# Finding the share of Ag replaced by Cu that gives CdAg2I4 (I-42m) a target band gap

For CdAg2I4 (I-42m), we search for the share of Ag replaced by Cu that gives a band gap of 2.530 eV within 0.010 eV, using r2SCANh in VASP. The calculations start from structures already relaxed with HSE06. The data set contains runs at 0, 25, 50, 75 and 100 % only.

The first run, at 50 %, gives 2.562 eV. Too high, but one run leaves the direction unknown. We therefore run at 0 %, which yields 2.929 eV.

That step points the wrong way, so we try 75 %, on the other side, and obtain 2.490 eV. No setting meets the target. The results at 50 % and 75 %, two neighbouring settings, bracket 2.530 eV, but neither lies within the tolerance. The closest is 50 %, with 2.562 eV, and a straight line between the two results reaches the target at about 61 %.